Locating the pressure at which Ti3VSi2Ge2 (Pmmm) reaches a target lattice parameter b

The aim is to find the pressure that brings the lattice parameter b of Ti3VSi2Ge2 (Pmmm) to 4.4284 Å, within 0.0100 Å. We answer this with r2SCAN in the unnamed plane-wave code. The available settings are limited to 0, 4, 8 and 12 GPa.

A first run at 12 GPa gives a value of 4.2352 Å. So far the result is too low. From physics, pressure usually shortens the lattice parameters. This points to 8 GPa, and the run gives 4.2910 Å. A straight line through the last two runs reaches the target at about −1.8 GPa. The nearest available setting is 0 GPa, which gives 4.4353 Å. The search therefore ends after three runs, since the result falls within the tolerance.